### Ti3Al (P6_3/mmc): adjusting pressure to obtain a required elastic constant C13

At which pressure does the elastic constant C13 of Ti3Al (P6_3/mmc) reach 76.56 GPa, within 0.60 GPa? This is determined here through PBEsol calculations in VASP. Only the settings 0, 1.5, 3 and 4.5 GPa are accessible to the calculations.

The run at 0 GPa returns 68.61 GPa. An extreme setting was used for the first run, and the resulting value fell short of the target. The remaining settings all lie on one side of it. Of these, 1.5 GPa came next and gave 72.51 GPa. On a linear estimate from the last two runs, about 3.1 GPa is required. The run at 3 GPa, closest to this, gives 76.53 GPa. This meets the target within the tolerance. The search concludes after three runs.